At which pressure does the density of InAlN2 (P-4m2) reach 5.662 g/cm³, within 0.020 g/cm³? PBEsol+D3 calculations in SIESTA are used to find out. Runs are available only at 0, 1.5, 3 and 6 GPa.

The first run, at 0 GPa, gives 5.520 g/cm³. Because pressure raises the density, a value that is too low calls for a move toward 3 GPa. That run gives 5.623 g/cm³.

The change was in the right direction but too small. Going further, to 6 GPa, gives 5.718 g/cm³. The target of 5.662 g/cm³ lies between the results for the neighbouring settings 3 GPa and 6 GPa, but neither is within the tolerance. The closest is 3 GPa, with 5.623 g/cm³. A straight line between the two results reaches the target at about 4.2 GPa.